Selecting from crystals of space group C2/m by bulk modulus

Which of 10 crystals of space group C2/m has a bulk modulus of 55.1 GPa, within 6.0 GPa? The bulk modulus is calculated for one candidate at a time with MACE-MPA-0+D3(BJ) in MACE.

Listed below is the formation energy for each candidate, as found in earlier calculations.

| candidate | formation energy (eV/atom) |
|---|---|
| Mg2SiGeO6 | -2.542 |
| Bi4Te4SeS | -0.340 |
| ZrHf4S10 | -1.689 |
| Sr2ZrSnO6 | -3.017 |
| BiSbTe2Se | -0.271 |
| ScZn2Al2InO8 | -2.557 |
| Mg2BrCl3 | -2.017 |
| AlIn2Cu3O6 | -1.542 |
| HfTiSn2S8 | -1.009 |
| ScAl2Ag3O6 | -2.217 |

In earlier results for crystals of space group C2/m, those with a higher formation energy were mostly the ones with a lower bulk modulus. This is used to pick the next candidate. A first calculation, for ScZn2Al2InO8, yields a bulk modulus of 172.6 GPa. This is too high, so a crystal with a higher formation energy comes next: HfTiSn2S8, whose formation energy is -1.009 eV/atom. It gives 58.5 GPa. That is close enough to 55.1 GPa, so the search stops after two runs.